Setting strain along [1-100] under uniaxial stress for a target uniaxial stress in Sn3N4 (P31c)

The question is at which strain along [1-100] under uniaxial stress the uniaxial stress of Sn3N4 (P31c) reaches -1.5 GPa, within 0.3 GPa. Calculations with PBEsol in the unnamed plane-wave code answer it. Runs are available only at the following settings: -2.4, -1.2, +1.2 and +2.4 %.

Run one is at +2.4 %. It gives 3.0 GPa. It is known that more stretching needs more tensile stress. The value reached so far is too high. The next run therefore uses -1.2 %. Its result is -1.4 GPa. The result at -1.2 % is -1.4 GPa. This satisfies the target of -1.5 GPa. The search took two runs.